Our goal is a crystal with a substitution energy of −0.89 eV, within 0.07 eV, among 10 point defects in crystals that contain indium. With PBEsol in CP2K, we calculate one candidate at a time until we find one. The table below lists the change in volume per atom of every candidate, taken from earlier calculations.

<table>
<tr><th>candidate</th><th>crystal structure</th><th>defect</th><th>change in volume (%)</th></tr>
<tr><td>GaInTe2</td><td>I4/mcm</td><td>Pb-doped, cell of 32 atoms</td><td>0.18</td></tr>
<tr><td>AlGaIn2Sb4</td><td>Pmm2</td><td>Mg-doped, cell of 32 atoms</td><td>−0.84</td></tr>
<tr><td>InCdSbTe</td><td>R3m</td><td>As-doped, cell of 28 atoms</td><td>−1.55</td></tr>
<tr><td>AlIn2AsP2</td><td>P3m1</td><td>Si-doped, cell of 24 atoms</td><td>−0.61</td></tr>
<tr><td>In2AsN</td><td>R3m</td><td>C-doped, −2% biaxial strain in the (0001) plane, cell of 28 atoms</td><td>0.47</td></tr>
<tr><td>InNi3Sn2</td><td>P6/mmm</td><td>Mg-doped, cell of 36 atoms</td><td>−0.22</td></tr>
<tr><td>InMo3Te3</td><td>P6_3/m</td><td>Pb-doped, cell of 28 atoms</td><td>−0.47</td></tr>
<tr><td>AlIn3P4</td><td>P-43m</td><td>Si-doped, cell of 32 atoms</td><td>−0.11</td></tr>
<tr><td>InAs</td><td>wurtzite</td><td>Ga-doped, cell of 36 atoms</td><td>−1.17</td></tr>
<tr><td>GaIn4SbP4</td><td>R3m</td><td>O-doped, cell of 30 atoms</td><td>−2.39</td></tr>
</table>

The choice of candidates is guided by earlier results for point defects in crystals that contain indium, in which a larger change in volume per atom mostly comes with a higher substitution energy. The calculation for Si-doped AlIn2AsP2, our first candidate, yields 1.26 eV. Because the value is above the target, we look for a smaller change in volume per atom and take O-doped GaIn4SbP4 (−2.39 %). Its result is −0.92 eV. This crystal is therefore the one we were looking for, and the search ends here.